### Ga2Tl2Te3Se (Fmm2): finding the strain along [100] under uniaxial stress for a given uniaxial stress

Task: determine the strain along [100] under uniaxial stress for which the uniaxial stress of Ga2Tl2Te3Se (Fmm2) equals 1.0 GPa to within 0.1 GPa, using LDA calculations in CP2K. The available settings are -1.5, -0.75, +0.75 and +1.5 %. Runs cannot be performed anywhere else.

Run 1 at −0.75 %: −0.5 GPa. So far the result is too low, and more stretching needs more tensile stress. This points to +1.5 %, where we obtain 1.1 GPa. The result agrees with the target of 1.0 GPa within the tolerance, so no further runs are needed.